The task is to pick, from 12 crystals that contain lead, the one whose formation energy is -1.83 eV/atom within 0.10 eV/atom. We work through the candidates one by one, using PBE+U in VASP 6.6.1.

Before we start, it helps to look at the volume per atom of each candidate, which is known from earlier calculations.

| candidate | structure | volume per atom (Å³) |
|---|---|---|
| VMn2Pb2O8 | P2_1/m | 15.90 |
| Eu2Ag2Pb | P4_2/mnm | 29.21 |
| VCrPbO4 | Pnma | 11.97 |
| Nb6FePb2O18 | R3 | 14.77 |
| Mn4Fe3PbO12 | R-3 | 10.76 |
| Ca2V2PbO8 | R3m | 14.08 |
| LiEuPb | P6_3mc | 28.95 |
| CrFe2Pb3O8 | P2_1 | 13.76 |
| Cr3PbO4F6 | Fm-3m | 10.36 |
| Gd4CoPb8 | Pmm2 | 28.07 |
| Gd3Ni2CuPb12 | P-62m | 27.29 |
| V2Pb3O7 | Ccce | 14.10 |

For crystals that contain lead, earlier results suggest that a larger volume per atom usually goes with a higher formation energy. This helps us decide which candidate to try.

To begin, we take Nb6FePb2O18, which gives -2.72 eV/atom.

The result is below the target. Following the rule of thumb, we move to a larger volume per atom and choose VMn2Pb2O8 (15.90 Å³), which gives -1.80 eV/atom.

This is within the tolerance of the target, so this crystal is the one we were looking for.